The aim of this part of the work was to locate the strain along [11-20] under uniaxial stress for which the density of Zn5Te2Se2S (R3m) equals 5.06 g/cm³ within a tolerance of 0.01 g/cm³. The calculations were carried out with PBE in VASP. Since runs are possible only at -1.2, 0, +1.2 and +2.4 %, the answer is restricted to these values.

An initial calculation at 0 % yields 5.08 g/cm³.
It is known that stretching a crystal usually lowers its density. As the current result was too high, this pointed to +2.4 % as the next setting, and the run there gave 5.03 g/cm³.
A straight line through the last two results reaches the target at about +1.0 %. The nearest available setting is +1.2 %, which gives 5.06 g/cm³.
This value lies within the tolerance, so the search was complete after three runs.